# The degree of spin polarisation near the Fermi level of crystals that contain manganese and the search for a target value

Among 8 crystals that contain manganese, the aim was to find one with a degree of spin polarisation near the Fermi level of 66.83 %, within 2.00 %. Each candidate was calculated separately with LDA in Quantum ESPRESSO. The crystal structures used here had been relaxed beforehand with PBEsol. The table below gives the mean atomic mass of every candidate, which was known before the search.

| candidate | structure | mean atomic mass (u) |
|---|---|---|
| Mn2Ni4AuPd | Pmmm | 81.00 |
| MnRu | CsCl type | 78.00 |
| MnCoNi6 | P4/mmm | 58.25 |
| MnCo | CsCl type | 56.94 |
| VMnAs2 | P-3m1 | 63.93 |
| MnFe | CsCl type | 55.39 |
| MnCdO2 | P3m1 | 49.84 |
| MnFeCoNi | Pmmm | 57.10 |

Earlier results showed a trend for crystals that contain manganese: those with a higher mean atomic mass mostly had a lower degree of spin polarisation near the Fermi level. This guided which candidate was tried.

First, MnFeCoNi was calculated, giving a degree of spin polarisation near the Fermi level of 37.47 %.

To bring the value up, a candidate with a lower mean atomic mass was needed. The choice was MnCdO2, at 49.84 u, and its result was 66.03 %.

Since this was close enough to 66.83 %, this crystal was the one looked for and the search ended after two runs.